The aim of this experiment is to find the biaxial strain in the (001) plane at which HfO2 (P2_1/c) has a band gap of 4.13 eV, with a tolerance of 0.01 eV. The runs use PBE in CP2K. Lattice and atomic positions were taken from an earlier relaxation carried out with r2SCAN. Calculations are available only at the following settings: -1.2, 0, +1.2 and +2.4 %.

At 0 %, the starting point, the calculation gives 4.17 eV. The value is too high so far. To learn how it responds, the next run is at -1.2 %, giving 4.23 eV.

From the last two results a linear estimate of +0.8 % follows. The nearest available setting to this is +1.2 %, which gives 4.13 eV. That is within the tolerance, and no further run is needed.

Each run mentioned above appears once in the table below, in the order of execution.

| strain (%) | band gap (eV) |
|---|---|
| 0 | 4.17 |
| -1.2 | 4.23 |
| 1.2 | 4.13 |